Task: find the biaxial strain in the (001) plane at which the volume per atom of SbSeI (Pnma) reaches 32.370 Å³, within 0.030 Å³. Each run calculates the volume per atom with PET-MAD-S 1.6+D3(BJ) in UPET. Calculations can be run at 0, +0.75, +1.5 and +2.25 % and at no other settings.

Run 1 at +2.25 %: 32.628 Å³. With the value too high, the search moves toward +1.5 % because stretching a crystal usually gives it more volume. That run gives 32.386 Å³. The target is met at +1.5 %, with 32.386 Å³.